Biaxial strain in the (001) plane and the band gap of Al2B3N5 (Cm)

We search for the biaxial strain in the (001) plane that brings the band gap of Al2B3N5 (Cm) to 2.20 eV within 0.02 eV, using PBE in VASP. We can run calculations only at -4.5, -3, -1.5 and 0 %.

We start at 0 % and obtain 2.56 eV.

The search opens at the extreme end of the range, and the result there is too high. That leaves settings on one side only. We run −1.5 % next and obtain 2.48 eV.

We need to go further in the same direction and run −4.5 %, which returns 2.19 eV.

That meets the target of 2.20 eV within the tolerance, and the search stops.